This search looks for the biaxial strain in the (001) plane that gives TiCu (P4/nmm) a Fermi velocity of 3.712 ×10⁵ m/s, to within 0.010 ×10⁵ m/s. Each run is an LDA calculation in Elk 10.4.9. All structures were first relaxed with PBEsol. The values were then calculated on these structures. The possible settings are 0, +1, +2 and +3 %. Values between them were not calculated.

The first run is made at +2 %. The result is 3.778 ×10⁵ m/s. The value is too high. With only one run, the direction is unclear. A run at +3 % gives 3.716 ×10⁵ m/s. The result lies within the tolerance. No further runs were needed.